Searching crystals of space group Pmmm for a chosen formation energy

The question is which of 11 crystals of space group Pmmm reaches a formation energy of -1.54 eV/atom, to within 0.10 eV/atom. Each candidate is calculated separately with SevenNet-l3i5, using SevenNet. Each candidate's mean nearest-neighbour distance is known from earlier calculations. The values are:

```
candidate   mean nearest-neighbour distance (Å)
Ti2AlCu                                   2.705
Fe6Co5Pd                                  2.467
AlCuGeAs2                                 2.578
CoCu3                                     2.488
NiPdPt2                                   2.696
FeCoPd2                                   2.613
Ti2Pb2N3F3                                2.171
TaNbO4F2                                  1.977
Fe2CoCu                                   2.499
Hf2Pb2N3F3                                2.261
Zr3GeO8                                   2.155
```

The choice is guided by earlier results for crystals of space group Pmmm. In these, the crystals with a larger mean nearest-neighbour distance mostly also have a higher formation energy.

Starting with Fe6Co5Pd, we obtain -0.08 eV/atom.

The value exceeds the target, so a crystal with a smaller mean nearest-neighbour distance comes next. For Zr3GeO8, with 2.155 Å, the result is -2.69 eV/atom.

Linear estimate from the last two results: mean nearest-neighbour distance about 2.292 Å. The nearest remaining candidate, Hf2Pb2N3F3 at 2.261 Å, gives -1.59 eV/atom.

This result is within the tolerance, so this is the crystal being sought.